### Effect of pressure on the elastic constant C33 of BaMoO4 (I4_1/a)

Calculations with PBEsol, performed in VASP, are used to determine the pressure at which BaMoO4 (I4_1/a) attains an elastic constant C33 of 117.3 GPa, within 2.0 GPa. The setting can take only the values 0, 3, 6 and 12 GPa, and no others are available for calculation.

The initial run is made at 0 GPa and gives 84.0 GPa. The value from the first run was too low, and that run already used an extreme setting. So the search can only go one way. 6 GPa comes next and gives 102.4 GPa. A linear estimate from the last two runs places the target near 10.9 GPa. The closest available setting is 12 GPa, which gives 117.3 GPa. This satisfies the tolerance. In total the search comprised three runs.